The task is to find the strain along [001] under uniaxial stress that brings the mean nearest-neighbour distance of Zn3Te2Se (I-4m2) to 2.5673 Å within 0.0005 Å. To this end, calculations were performed with Stillinger-Weber in LAMMPS 22 Jul 2025. It should be noted that results can be obtained only at -1.2, 0, +1.2 and +2.4 %.

The initial run was made at 0 % and produced 2.5597 Å.

The value obtained so far is too low. Since stretching a crystal usually moves its atoms apart, the next run was made at +2.4 %, which gives 2.5670 Å.

This value agrees with the target of 2.5673 Å within the tolerance, and the search ends here.